Here is the question. Which of these 12 crystals that contain sulfur has a density of 4.653 g/cm³, within 0.070 g/cm³? We calculate the density one candidate at a time, with PBE+D3 in GPAW.

Each candidate comes with a known mean atomic mass. The table shows these values.

```
candidate	structure	mean atomic mass (u)
GaInSeS	R3m	73.9
CeS	rock salt	86.1
Ga4Te3S	P3m1	86.7
Zn3HgS4	P-43m	65.6
Cu2S	R-3m	53.1
Cd2TeS	R3m	96.1
Cd4Se3S	P-43m	89.8
SnS2	P6_3mc	60.9
CdS	zinc blende	72.2
Ca2CdHgS4	P3m1	65.2
SnSeS	C2/m	76.6
ZnHgS2	P-4m2	82.5
```

Earlier results give us a hint for crystals that contain sulfur. Those with a higher mean atomic mass mostly have a higher density as well. We let this guide the choice. The search begins with Zn3HgS4. Its density is 5.206 g/cm³. Too high. We move to Cu2S, whose mean atomic mass is lower at 53.1 u. That gives 4.606 g/cm³. Cu2S meets the target. It gives 4.606 g/cm³. The search took two runs.